Which of 8 crystals of space group P-62m has a density of 2.1 g/cm³, within 0.4 g/cm³? The density is calculated with PBEsol in Quantum ESPRESSO, one candidate at a time. The mean atomic mass of each candidate is already known:

| candidate | mean atomic mass (u) |
|---|---|
| V3Cu2TeS6 | 50 |
| NaCaP | 31 |
| Sc3Al3Ga2Ir | 61 |
| LiO | 11 |
| Ta2VN3 | 76 |
| Hf3W2MoN6 | 90 |
| Zr6Al2Co | 73 |
| CaAgAs | 74 |

Earlier results for crystals of space group P-62m show that those with a higher mean atomic mass mostly have a higher density. This guides the choice among the candidates.

1. The search starts with V3Cu2TeS6, which gives 5.2 g/cm³.
2. Since the value lies above the target, NaCaP is chosen next for its lower mean atomic mass of 31 u. It yields 2.3 g/cm³.

This is the crystal that was looked for, and the search stops here.